Among 14 crystals of three elements, we want one whose refractive index comes to 2.5, within 0.1. The calculations use r2SCAN in the unnamed plane-wave code, one candidate at a time.

Here is the band gap for each candidate, as found in earlier calculations:

<table>
<tr><th>candidate</th><th>structure</th><th>band gap (eV)</th></tr>
<tr><td>AlGaO3</td><td>R3c</td><td>4.81</td></tr>
<tr><td>Ca3MgC8</td><td>Immm</td><td>2.23</td></tr>
<tr><td>LiHS</td><td>Ama2</td><td>3.94</td></tr>
<tr><td>Mg4TeSe3</td><td>Pm-3m</td><td>1.85</td></tr>
<tr><td>Ba4ClF7</td><td>Pm</td><td>6.72</td></tr>
<tr><td>In2TeS2</td><td>I4_1md</td><td>1.99</td></tr>
<tr><td>LaTa3O9</td><td>Pnma</td><td>3.30</td></tr>
<tr><td>Mg2SnO4</td><td>spinel</td><td>2.73</td></tr>
<tr><td>GeSnO4</td><td>P2/c</td><td>2.42</td></tr>
<tr><td>Li3PO4</td><td>Pmn2_1</td><td>6.83</td></tr>
<tr><td>AlGa5P6</td><td>C222</td><td>1.88</td></tr>
<tr><td>KTaO2</td><td>P6_3/mmc</td><td>1.53</td></tr>
<tr><td>Li4BrCl3</td><td>Pm-3m</td><td>6.85</td></tr>
<tr><td>ScAl2N3</td><td>P3m1</td><td>3.34</td></tr>
</table>

We can use a trend seen in earlier results for crystals of three elements. Those with a larger band gap mostly have a lower refractive index, which tells us where to look.

1. We begin with Li3PO4, and the result is 1.6.
2. The value is below the target. We move to a smaller band gap and pick Mg2SnO4, with 2.73 eV, which gives 1.9.
3. That is too low, so next we try a crystal with a smaller band gap: KTaO2, whose band gap is 1.53 eV. It gives 2.7.
4. The linear estimate from the last two results is a band gap of about 1.83 eV. Among those left, Mg4TeSe3 is nearest at 1.85 eV, and its result is 2.5.

This is the one we were after, with the target of 2.5 met, and the search ends after four runs.